Here the question is which of 16 crystals that contain magnesium gives a formation energy of −1.1722 eV/atom. A deviation of 0.0900 eV/atom is allowed. The formation energy is calculated candidate by candidate, using PBE in Quantum ESPRESSO.

We start from known values. Earlier calculations give the mean nearest-neighbour distance of all candidates, listed here.

| candidate | structure | mean nearest-neighbour distance (Å) |
|---|---|---|
| Mg3ScAg4 | Im-3m | 2.920 |
| CaMgPI | R3m | 2.826 |
| MgCd2TeSe2 | P3m1 | 2.671 |
| MgSiO3 | Ibam | 1.697 |
| Mg2Bi | P6/mmm | 3.115 |
| MgCd2Ag3 | P-3m1 | 2.893 |
| Mg2TiSnO6 | R3 | 1.989 |
| Mg3Hg3As2P | P-6 | 2.799 |
| MgAlGaSe4 | R3m | 2.501 |
| Mg2CrO4 | I4/mmm | 1.886 |
| MgScAu6 | P-6m2 | 2.920 |
| Mg2Cd2AgAu | P-6m2 | 2.843 |
| MgTeO | R3 | 2.129 |
| Na2MgSiO4 | Pc | 1.857 |
| MgZn3CdO5 | R3m | 2.007 |
| MgFeO2 | P4/mmm | 2.009 |

For crystals that contain magnesium, earlier results link two properties. When the mean nearest-neighbour distance is larger, the formation energy is mostly higher. The search follows this trend. The search begins with Mg3Hg3As2P. The formation energy is −0.1480 eV/atom. The result is above the target. A crystal with a smaller mean nearest-neighbour distance is needed. MgTeO has a mean nearest-neighbour distance of 2.129 Å, and it gives −1.2084 eV/atom. This is the crystal we were looking for.